### Finding a target formation energy among crystals that contain potassium

The question is which of 14 crystals that contain potassium comes within 0.09 eV/atom of a formation energy of -2.50 eV/atom. Calculations with r2SCAN in GPAW 26.7.0 check one candidate at a time.

For every candidate, the mean atomic mass is known in advance:

| candidate | structure | mean atomic mass (u) |
|---|---|---|
| KGe2Br5 | I4/mcm | 72.98 |
| Rb2KAsCl6 | Fm-3m | 49.77 |
| CsKHfH6O6 | R3 | 30.17 |
| CsKS2 | P-62m | 59.03 |
| KHF2 | I4/mcm | 19.53 |
| KPb3 | R-3m | 165.17 |
| KIF4 | I4/mcm | 40.33 |
| RbKNaInCl6 | F-43m | 47.51 |
| KAgGeS3 | P2_1 | 52.63 |
| KHg2 | Imma | 146.76 |
| K2GeBr6 | Fm-3m | 70.03 |
| K2PtSi2 | P-3m1 | 65.89 |
| KInAg2F6 | Fm-3m | 48.36 |
| K2TeOF4 | Cmcm | 37.22 |

Among crystals that contain potassium, earlier results show that a higher mean atomic mass mostly goes with a higher formation energy. This guides the choice.

The candidate KAgGeS3 goes first and gives -0.70 eV/atom. The result exceeds the target. We move to a lower mean atomic mass and pick KHF2 (19.53 u), which gives -2.42 eV/atom. After two runs, KHF2 gives -2.42 eV/atom and meets the target of -2.50 eV/atom.